A target band gap among crystals of space group P3m1 that contain nitrogen

The search asks which of 8 crystals of space group P3m1 that contain nitrogen has a band gap of 1.32 eV, within 0.10 eV. The band gap is calculated with r2SCANh in VASP, one candidate at a time. The geometries come from an earlier relaxation with r2SCAN and were kept as they were for the present calculations. The known mean atomic masses of the candidates are given in the table that follows.

\begin{tabular}{lr}
\hline
candidate & mean atomic mass (u) \\
\hline
AlIn3As3N & 76 \\
InAlN2 & 42 \\
AlBN2 & 16 \\
GaAlN2 & 31 \\
ScAlN2 & 25 \\
GaBN2 & 27 \\
AlGa4InN6 & 42 \\
InBN2 & 38 \\
\hline
\end{tabular}

Earlier results for crystals of space group P3m1 that contain nitrogen show that those with a higher mean atomic mass mostly have a smaller band gap, and this guided the choice of candidates.

The search begins with ScAlN2, and the calculation gives 3.94 eV. Since the value lies above the target, the search moves to a higher mean atomic mass and takes InAlN2 (42 u), which yields 1.28 eV. With this the search ended, since this crystal meets the target of 1.32 eV, after two runs in total.